The task is to find which of 12 crystals that contain silicon has a Young's modulus of 80.40 GPa, within 10.00 GPa. The Young's modulus is calculated one candidate at a time with PET-OMat-S in UPET 0.3.1. We already have the volume per atom of each candidate from previous calculations. They are:

\begin{tabular}{lr}
\hline
candidate & volume per atom (Å³) \\
\hline
Si3Ge4Sn3 (R3m) & 26.4 \\
HfSi5N8 (R-3m) & 9.4 \\
Pt2Ir2Si3Ge (Pm) & 15.3 \\
Ta3Si4Ge2 (C222) & 15.3 \\
Ti3Pt3SiGe2 (P3m1) & 17.6 \\
MoSiGe (Cmmm) & 14.4 \\
Si7Ge8C (Cm) & 20.4 \\
CoNiPdIrSi8 (R3m) & 14.4 \\
SiGe7 (P-43m) & 23.4 \\
SiGe3 (Cm) & 22.9 \\
SiC5N8 (R-3m) & 6.9 \\
SiGeSn2 (Cm) & 28.9 \\
\hline
\end{tabular}

The choice is guided by earlier results for crystals that contain silicon: in those, a larger volume per atom mostly came with a lower Young's modulus.

For the first run I took SiGe7, and the result is 107.22 GPa.

The result is above the target. I therefore moved to a crystal with a larger volume per atom, namely Si3Ge4Sn3 (26.4 Å³), which gives 86.30 GPa.

That is close enough to 80.40 GPa, so the search stops with this crystal.